Among 11 crystals of space group Aem2, one with a volume per atom of 35.51 Å³ within 0.60 Å³ is the goal. We compute the volume per atom candidate by candidate with PBEsol in VASP. We already know the mean atomic mass of every candidate and list it below.

| candidate | mean atomic mass (u) |
|---|---|
| Zn2GaAgS4 | 54.6 |
| LaMgScO4 | 38.9 |
| CuAgHgSnSe4 | 100.8 |
| GaCd2AgO4 | 58.3 |
| ZnHg2PbTe4 | 148.0 |
| CaZnSnSe4 | 77.2 |
| In2CdSe4 | 94.0 |
| CdCu2SnTe4 | 108.6 |
| CdAg2SiSe4 | 84.0 |
| MgAg2GeSe4 | 78.6 |
| Ag2GePbS4 | 78.0 |

Earlier results for crystals of space group Aem2 show that those with a higher mean atomic mass mostly have a larger volume per atom, and this guides the choice of the next candidate.

First in line is CdCu2SnTe4, with a calculated volume per atom of 29.63 Å³. That is too low, so the next candidate has a higher mean atomic mass: ZnHg2PbTe4, at 148.0 u. It gives 35.49 Å³. The search therefore ends with this crystal, after two runs.